Finding the biaxial strain in the (001) plane at which Ba2ZrTiO6 (P4/mmm) reaches a target band gap

The question here is at which biaxial strain in the (001) plane the band gap of Ba2ZrTiO6 (P4/mmm) reaches 2.04 eV, within 0.01 eV. Calculations with LDA in SIESTA 5.4.2 are used to answer it. The crystal structures had been relaxed beforehand with PBE. Only the settings -1, 0, +1 and +2 % were available for the runs.

At 0 %, the first run yields 2.10 eV. This is too high, and a single run does not show which way to go, so a second run is made at +2 %. It gives 1.98 eV.

A straight line through the last two runs reaches the target at about +1.0 %. The nearest available setting is +1 %, and it gives 2.05 eV. Since this result is close enough to the target of 2.04 eV, the search ends.